The question here is at which biaxial strain in the (001) plane the in-plane stress of SrCoO3 (cubic perovskite) reaches 1.084 GPa, within 0.200 GPa. I answered it with PBEsol calculations in VASP 6.6.1. Runs are possible only at the following settings: -1, -0.5, +0.5 and +1 %.

I started at -1 %. This gives -2.400 GPa. So far the result is too low. Since more stretching needs more tensile stress, the next setting should be -0.5 %. The run with -0.5 % gives -1.178 GPa.

I drew a straight line through the last two results. It meets the target at about +0.43 %. The nearest setting is +0.5 %, which gives 1.161 GPa. The target of 1.084 GPa is met within the tolerance. The search took three runs.